This search looks for the share of Si replaced by Ge at which the longitudinal speed of sound of Si (diamond) equals 6.202 km/s, to within 0.200 km/s. All runs are done with PBE in CP2K 2026.2. The search is limited to the settings 0, 37.5, 50, 87.5 and 100 %, since runs are possible there and nowhere else.

Starting at 37.5 %, the calculation gives 6.739 km/s. The value lies above the target. Since the direction is not yet known, a second run follows at 87.5 %. It gives 5.138 km/s.

A linear estimate from the last two runs points to about 54 %. The closest setting on offer is 50 %. It gives 6.289 km/s. That lies within the tolerance around the target of 6.202 km/s. The search stops here.